We wish to know the biaxial strain in the (0001) plane at which the band gap of Y2O3 (R-3c) comes to 6.285 eV, give or take 0.020 eV. Calculations with HSE06@PBE, carried out in GPAW, will settle the question. It should be borne in mind that the atomic positions and cell shapes come from a prior relaxation with PBE. We are restricted to the settings -1.5, -0.75, 0, +0.75 and +1.5 %, since runs are possible at these and at no others.

We begin at 0 % and obtain 6.101 eV. The value is below the target. One run alone does not show the direction to move in, so we try −1.5 % next and obtain 6.290 eV. This lies within the tolerance, so we are finished after two runs.